# Finding the pressure that gives SnS2 (CdI2 type) a chosen elastic constant C11

This section looks for the pressure that gives SnS2 (CdI2 type) an elastic constant C11 of 138 GPa, allowing a tolerance of 1 GPa. The calculations were carried out with PBE+D3(BJ) in Quantum ESPRESSO. It should be said that runs could only be carried out at 0, 0.5, 1 and 1.5 GPa, and no intermediate settings were considered.

Starting at 0 GPa gives a value of 127 GPa. The first run used the setting at one end of the available range, and the value it gave was too low. This meant that only the settings on one side of it were left to try, so the next run used 0.5 GPa, which gave 131 GPa. A linear estimate from the last two runs puts the target at roughly 1.38 GPa, so the next run was at 1.5 GPa, the closest setting available. It gives 138 GPa. This lies close enough to the target of 138 GPa, and the search was therefore stopped after three runs.